## Finding the share of Ge replaced by C that gives SiGe (Pm) a target lattice parameter c

We look for the share of Ge replaced by C at which SiGe (Pm) has a lattice parameter c of 11.5100 Å, within 0.1000 Å, and run PET-MAD-S 1.6 calculations in UPET 0.3.1 to find it. Runs exist only at the following settings: 0, 12.5, 50, 87.5 and 100 %.

A first run at 12.5 % returns 12.5556 Å. That is too high, and one run does not show which way to go, so a second run follows at 50 %. It gives 11.5540 Å. The result is close enough to the target, and no further run is needed.